Here we search for an effective hole mass of 0.943 mₑ, within 0.090 mₑ, among 12 crystals that contain strontium. Candidates are calculated one at a time with WC in SIESTA 5.4.2. The structures used here come from an earlier relaxation with r2SCAN. The table below lists the band gap for each candidate, taken from earlier calculations.

```
candidate,structure,band gap (eV)
BaSrHf2O6,Fm-3m,3.550
Sr2Ge,Pnma,0.386
Sr3HfTiO7,I4mm,1.825
SrTiAl2O6,P4/mmm,0.386
SrWO4,I4_1/a,4.304
Sr2Si,Pnma,0.325
Sr3Si6N2O12,P-3,4.667
Ba2SrSi6N2O12,P3,4.767
Sr3As4,Fdd2,0.611
K2SrC2O6,R-3m,4.012
BaSr2Si6N2O12,P-3,4.801
Sr3P4,Fdd2,0.813
```

Earlier results tell us something useful here: among crystals that contain strontium, the effective hole mass is mostly larger when the band gap is larger. The choice of candidates follows this trend.

1. First we calculate Sr3P4 and obtain 1.145 mₑ.
2. Since we are above the target, we move to a smaller band gap and try Sr2Si, with a band gap of 0.325 eV. This gives 0.186 mₑ.
3. Fitting a straight line through the last two results, the target lies near a band gap of 0.710 eV. So we try Sr3As4, with a band gap of 0.611 eV, and obtain 0.995 mₑ.

The result is within the tolerance, and this crystal is the one the search was after.